The goal is a volume per atom of 15.889 Å³ for Nb2WMo2 (R-3m), within 0.020 Å³, by adjusting the biaxial strain in the (0001) plane. The runs below were done with PET-OMAD-S in UPET. Of all the settings one might want, only -3, -2, -1 and 0 % can actually be computed.

I started at 0 %, which gives 16.221 Å³. Here it helps to recall that stretching a crystal usually gives it more volume. The value is currently too high, so the next run uses -2 % and gives 15.990 Å³. A straight line through the last two runs reaches the target at about -2.9 %. The nearest available setting is -3 %, which gives 15.881 Å³. This result is close enough to 15.889 Å³, and the search ends after three runs.

To keep track, this table collects each run mentioned above in chronological order.

\begin{tabular}{lr}
\hline
strain (\%) & volume per atom (Å³) \\
\hline
0 & 16.221 \\
-2 & 15.990 \\
-3 & 15.881 \\
\hline
\end{tabular}